A target volume per atom among crystals of space group Imm2

The target is a volume per atom of 26.26 Å³, with a tolerance of 0.80 Å³, among 14 crystals of space group Imm2. Each candidate is calculated in turn with PET-OMat-S in UPET 0.3.1. Known values of mean atomic mass for all candidates are listed here.

```
candidate,mean atomic mass (u)
Ga2BSb2As,78
Zn3Pb2SeS4,82
SrEuSiGe3,81
Al2InSb3,89
B5As2P3,30
ZrHfWN3,83
Ga2MoB2,51
Al2In3Sb5,101
MgHg2S3,87
AlGaInP3,51
BeHg2Te3,132
Ga5Sb3As2,86
InAu2Sb3,146
HfNb2CN2,67
```

The choice of candidates follows a pattern seen in earlier results for crystals of space group Imm2: a higher mean atomic mass mostly comes with a larger volume per atom. Starting with SrEuSiGe3, the calculation gives 24.26 Å³. That is too low, so a crystal with a higher mean atomic mass comes next: Al2InSb3, with 89 u. It gives 32.15 Å³. The last two results, joined by a straight line, point to a mean atomic mass near 83 u. Next is ZrHfWN3, whose mean atomic mass of 83 u is the closest remaining. The result is 11.35 Å³. With the result too low, MgHg2S3 follows, having a higher mean atomic mass of 87 u. It gives 25.56 Å³. The search ends here, since this crystal meets the target of 26.26 Å³.